The shear strain between [010] and [001] at which ZnSiN2 (Pna2_1) reaches a target minimum direct gap

The minimum direct gap of ZnSiN2 (Pna2_1) is to be brought to 3.481 eV, within 0.002 eV, by adjusting the shear strain between [010] and [001]. Each setting is calculated with PBE using VASP. Calculations are available only at the following settings: 0, +2.25, +4.5 and +6.75 %.

The first setting tried is 0 %, and the value there is 3.486 eV. The first run was made at a setting at one end of the range, and its value was too high, so only settings on one side remain. The next run therefore uses +4.5 %, which gives 3.440 eV. Since the target falls between the values at 0 % and +4.5 %, +2.25 % is tried next. It gives 3.480 eV. That is close enough to 3.481 eV, and no further runs are made. In total three runs were needed. Between the runs, interpolation puts exactly 3.481 eV at about +1.88 %.

For reference, the runs described above are tabulated here in the order in which they were performed.

\begin{tabular}{lr}
\hline
strain (\%) & minimum direct gap (eV) \\
\hline
0 & 3.486 \\
4.5 & 3.440 \\
2.25 & 3.480 \\
\hline
\end{tabular}